Which of 12 crystals that contain tin reaches a longitudinal speed of sound of 4.90 km/s, within 0.10 km/s? To answer this, the longitudinal speed of sound is calculated with AM05 in SIESTA, one candidate after another.

For each of the candidates, the volume per atom is known from previous calculations, as summarised in the table that follows.

| candidate | volume per atom (Å³) |
|---|---|
| Ba6GeSnO2 (Fm-3m) | 31.4 |
| MgSn2Bi2 (R-3m) | 29.9 |
| Sr2TiSnO6 (Fm-3m) | 12.8 |
| BaSnO3 (cubic perovskite) | 14.4 |
| SnSiO4 (F-43m) | 23.0 |
| BaSnO3 (R-3) | 16.5 |
| MgSnN2 (R3m) | 14.5 |
| MgSn2As2 (R-3m) | 24.2 |
| SrSnO3 (cubic perovskite) | 13.7 |
| Mg2SiSnO6 (Cm) | 11.9 |
| GeSn2S3 (P-3m1) | 22.6 |
| Ba3SnO (Pm-3m) | 32.1 |

For crystals that contain tin, earlier results indicate that a larger volume per atom mostly comes with a lower longitudinal speed of sound. This relation is used to direct the search.

1. Starting with SrSnO3, the calculation gives a longitudinal speed of sound of 6.76 km/s.
2. Because the value exceeds the target, MgSn2As2 is tried next, since its volume per atom of 24.2 Å³ is larger. It returns 4.04 km/s.
3. From a straight line through the last two results, the target should correspond to a volume per atom of roughly 20.9 Å³, and the nearest remaining candidate, GeSn2S3 with 22.6 Å³, gives 4.74 km/s.
4. This falls short of the target, and the search therefore turns to a crystal with a smaller volume per atom, namely BaSnO3 (R-3) (16.5 Å³). Its result is 4.85 km/s.

This crystal is therefore the one that was sought, and the search ends here.